A crystal with a set band gap among crystals of space group I-4

Target: a band gap of 5.78 eV, within 0.20 eV. Candidates: 15 crystals of space group I-4. Method: r2SCAN in VASP, one candidate per run. Structures come from a prior relaxation with PBE. Each candidate's mean atomic mass is known in advance and listed below.

| candidate | mean atomic mass (u) |
|---|---|
| Cu2HgSnSe4 | 95.3 |
| SiCO4 | 17.3 |
| SrCaWMoO8 | 44.6 |
| SrZrHfPbO6 | 66.1 |
| ScPO4 | 23.3 |
| ZrHfTiGeO8 | 43.2 |
| Ba2WMoO8 | 56.9 |
| InAgW2O8 | 59.9 |
| SnCO4 | 32.5 |
| ZrHfGeSnO8 | 49.1 |
| VAlSn2O8 | 36.9 |
| TaReSb2O8 | 61.6 |
| BaSrRuSnO6 | 54.1 |
| ZrHfTi2O8 | 41.1 |
| HfAg2PbSe4 | 114.7 |

Within crystals of space group I-4, earlier results indicate that the band gap is mostly smaller where the mean atomic mass is higher. This guides which candidate comes next. The first run, on ZrHfTiGeO8, yields 3.56 eV. The value falls short of the target, which points to a lower mean atomic mass. SiCO4, with 17.3 u, gives 7.57 eV. The last two results, joined by a straight line, place the target at a mean atomic mass of about 28.9 u. SnCO4, at 32.5 u, is nearest and gives 3.09 eV. By a linear estimate from the last two results, the target lies near a mean atomic mass of 23.4 u. The closest candidate left is ScPO4 (23.3 u), which yields 5.77 eV. With this result, the crystal sought is found after four runs.